In this exercise we search among 13 crystals that contain niobium for one whose formation energy is -0.394 eV/atom within 0.080 eV/atom. Each candidate is calculated in turn with PBE in CP2K. The table below lists, for each candidate, the mean nearest-neighbour distance obtained in earlier calculations.

| candidate | structure | mean nearest-neighbour distance (Å) |
|---|---|---|
| NbWMo2 | Heusler | 2.77 |
| Li3NbTe4 | P-43m | 2.70 |
| TiNbPC | P4/mmm | 2.35 |
| NbMoS4 | Pmn2_1 | 2.42 |
| NbAl10Co | R-3 | 2.69 |
| NbAu3Se4 | P-43m | 2.56 |
| TaNbW6Si6Ge2 | Fmm2 | 2.62 |
| Ti3Nb2N5 | Immm | 2.13 |
| Nb4CoP | P4/mcc | 2.57 |
| Nb4ZnAl6Ag2Si3 | Pmm2 | 2.65 |
| NbAlPb2O6 | P4/mmm | 2.12 |
| Ti4NbRuC3N3 | Pm | 2.11 |
| Ca2ScNbO6 | I4/m | 2.10 |

Among crystals that contain niobium, earlier results show that a larger mean nearest-neighbour distance mostly goes with a higher formation energy. This trend helps us decide which candidate to try next. First we calculate TaNbW6Si6Ge2 and obtain a formation energy of 0.123 eV/atom. This is too high, so we turn to a crystal with a smaller mean nearest-neighbour distance: NbAu3Se4, whose mean nearest-neighbour distance is 2.56 Å. It gives -0.356 eV/atom. This is the crystal we were looking for, and it took two runs to find it.